Our question: among 11 crystals that contain oxygen, which one has a maximum zone-centre phonon frequency without LO shift of 1418.5 cm⁻¹, to within 20.0 cm⁻¹? Each candidate is calculated separately with r2SCAN in the unnamed code.

Here is the mean nearest-neighbour distance for each candidate, as found in earlier calculations.

```
candidate,structure,mean nearest-neighbour distance (Å)
Y2O3,P-3m1,2.270
Nb2O5,Pbam,1.847
Li2ScAlO4,P-3m1,1.825
ZrO,rock salt,2.288
Ba2TaGaO6,Fm-3m,2.173
Sr2ZrNbO6,P4/mmm,2.201
YNbO4,C2/m,1.969
LuTaO4,Cmc2_1,1.989
CO2,P2_1/c,1.365
MgZn4O5,I-4m2,1.970
BaCaHf2O6,Amm2,2.156
```

For crystals that contain oxygen, earlier results suggest that a larger mean nearest-neighbour distance usually goes with a lower maximum zone-centre phonon frequency without LO shift. This helps us decide which candidate to try. Starting with BaCaHf2O6, we get a maximum zone-centre phonon frequency without LO shift of 795.7 cm⁻¹. Since the value falls short, we look for a smaller mean nearest-neighbour distance. Li2ScAlO4 has 1.825 Å, and its result is 954.4 cm⁻¹. We are below the target, so we go to CO2, whose mean nearest-neighbour distance of 1.365 Å is smaller. This gives 1422.0 cm⁻¹. We are now close enough to the target of 1418.5 cm⁻¹, and this crystal is the one we wanted.